## ScGaN2 (R-3m): biaxial strain in the (0001) plane needed for a given longitudinal speed of sound

The biaxial strain in the (0001) plane is sought at which the longitudinal speed of sound of ScGaN2 (R-3m) comes to 7.65 km/s, to within 0.02 km/s. Runs use PBEsol with Quantum ESPRESSO 7.5. Calculations are available only at -0.5, 0, +0.5 and +1 %.

The search begins at 0 % with a result of 7.91 km/s. This is too high, and one run does not show which way to go, so a second run is made at +0.5 %. It gives 7.78 km/s. Drawing a straight line through the last two runs puts the target near +1.00 %. The closest available setting is +1 %, which gives 7.66 km/s. With this run the target of 7.65 km/s is reached within the tolerance, after three runs in all.